Screening crystals of space group Pnma for a chosen Grüneisen parameter

The aim is to find, among 15 crystals of space group Pnma, a crystal whose Grüneisen parameter is 1.828 to within 0.030. Each candidate is calculated in turn with PET-OMAD-S using UPET.

The table below lists the bulk modulus for each candidate, taken from earlier calculations.

```
candidate	bulk modulus (GPa)
CoB	319
SrH2	39
TiCoSi	178
NiB	271
ZrPdSi	156
HfFeSi	179
CaH2	48
Sr2Ge	28
Sr2Si	29
TiCu	130
TiNiSi	172
HfNiSi	170
HfWSi	193
ZrSi	133
TiPtSi	187
```

Among crystals of space group Pnma, earlier results indicate that a higher bulk modulus usually goes with a larger Grüneisen parameter. That trend is used to guide the search. The search begins with TiCu, for which the Grüneisen parameter is 1.752. As the result lies below the target, the search continues with ZrPdSi, where the bulk modulus is higher at 156 GPa, and obtains 1.764. Being too low, this calls for a candidate with a bulk modulus that is higher. HfFeSi, at 179 GPa, gives 1.578. For HfFeSi the value went the wrong way despite the rule of thumb, which shows that the bulk modulus alone does not decide the outcome. Even so, the search goes on. As the result lies below the target, the search continues with NiB, where the bulk modulus is higher at 271 GPa, and obtains 1.842. This is the crystal we were looking for, so the search stops here.